The question is which thickness of a film with (11-20) faces gives LiCuBrCl (P3m1) an electron affinity of 2.805 eV, to within 0.020 eV. I answered it with r2SCAN+D3(BJ) calculations in the unnamed code. All structures had been relaxed with PBEsol before these runs. Runs are only available at 3.9, 7.8, 11.6 and 15.5 Å.

First run at 15.5 Å, result 2.863 eV. The value from the first run, at the edge of the available settings, is too high. That leaves one direction only, and 11.6 Å gives 2.819 eV. That is within the tolerance, so the search stops here.